To see where the volume per atom of VPt (Pmma) comes to 13.79 Å³ within 0.03 Å³, I varied the pressure and calculated each case with MEAM in LAMMPS. Runs are possible only at 0, 2.5, 5 and 10 GPa.

At 0 GPa, the first result was 14.04 Å³. The value so far was too high. Since pressure lowers the volume per atom, I knew which side to go to, and the next run at 2.5 GPa gave 13.90 Å³. A linear estimate from the two latest runs gives about 4.5 GPa. The nearest available setting is 5 GPa, and there the result was 13.78 Å³. Close enough to the target, so I stopped here.

For reference, this table lists every run from above in the order it was made.

```
pressure (GPa)  volume per atom (Å³)
0                              14.04
2.5                            13.90
5                              13.78
```